Candidates: 10 crystals of space group Pm. Target effective hole mass: 0.8 mₑ, within 0.1 mₑ. Method: PBEsol in VASP, one candidate at a time.

Each candidate has a band gap from earlier calculations. These are listed below.

| candidate | band gap (eV) |
|---|---|
| Si2GeSnO8 | 2.3 |
| Al6Sb4AsP | 0.5 |
| ScAl2GaP4 | 1.4 |
| Al6AsP5 | 1.3 |
| BaSn2PbO6 | 1.0 |
| AlGa2InAsP3 | 0.9 |
| Mg3HgSeS3 | 1.3 |
| Mg2Zn4GaIn3O12 | 0.7 |
| Al4PN3 | 0.5 |
| GeSnS2 | 0.4 |

For crystals of space group Pm, band gap and effective hole mass tend to rise together. Earlier results show a larger band gap mostly paired with a larger effective hole mass. This steers the choice. The opening candidate, AlGa2InAsP3, yields 0.2 mₑ. Too low. ScAl2GaP4, with a larger band gap of 1.4 eV, comes next. It yields 0.8 mₑ. This crystal fits the requirement. No further candidates are needed.